Matching a wanted formation energy within crystals of space group Pm

Which of 12 crystals of space group Pm has a formation energy of -1.66 eV/atom, within 0.07 eV/atom? We calculate the formation energy one candidate at a time with PBEsol in VASP 6.6.1. For each candidate, the volume per atom is known from earlier calculations and is shown below.

```
candidate    volume per atom (Å³)
V2NiPt5Si8                   14.2
Hf3Ti2CrN6                   10.2
ScAl3N4                      11.3
Y2AlBN4                      11.1
Ge3SnS4                      20.7
Si5Ge11                      21.8
NiCuAgSn                     14.8
HfTi3Si2Ge2                  15.6
Rb2TaNbO6                    13.3
HfTi2TaSi8                   14.6
HfCoNi2Si4                   12.8
ZrNi2IrSi4                   13.9
```

For crystals of space group Pm, earlier results link a larger volume per atom to a higher formation energy in most cases. Candidates are picked with this in mind.

The first candidate is NiCuAgSn, and its formation energy comes out as 0.00 eV/atom. Since the value is above the target, we turn to Y2AlBN4, with a smaller volume per atom of 11.1 Å³. It returns -1.26 eV/atom. The result exceeds the target. We move to a smaller volume per atom and take Hf3Ti2CrN6 (10.2 Å³), which yields -1.70 eV/atom. With this, the crystal that was looked for is found.